### Finding the shear strain between [110] and [001] that gives Sc8AlInN10 (P4/m) a chosen minimum direct gap

We seek the shear strain between [110] and [001] at which Sc8AlInN10 (P4/m) has a minimum direct gap of 0.557 eV, to within 0.007 eV. The answer comes from PBE calculations run in CP2K 2026.2. The atomic positions and cell shapes had been optimised with PBEsol in advance. The accessible settings are limited to 0, +1.5, +3 and +4.5 %.

Starting at 0 %, the calculation returns 0.646 eV. The opening run, at an outermost setting, returned a value above the target. All remaining candidates lie on one side of it. The search continues with +3 %, which gives 0.555 eV. With this value the target is reached within the tolerance. The search is complete. By interpolating between the runs, a value of precisely 0.557 eV is expected near +2.93 %.